**Target electron affinity of Bi5SbTe9 (single layer): determination of the required biaxial strain in its plane**

At which biaxial strain in its plane does the electron affinity of Bi5SbTe9 (single layer) come to 4.527 eV, within 0.020 eV? This is answered by PBEsol calculations carried out in GPAW 26.7.0. Only -1, -0.5, 0, +0.5 and +1 % are supported as settings for new runs.

The calculation at 0 % yields 4.438 eV. Too low. A second run at +1 % is needed to establish the direction and gives 4.590 eV.

A linear estimate from the last two runs puts the target near +0.59 %. At +0.5 %, the closest setting available, 4.514 eV is obtained. This is within the tolerance, and the search ends.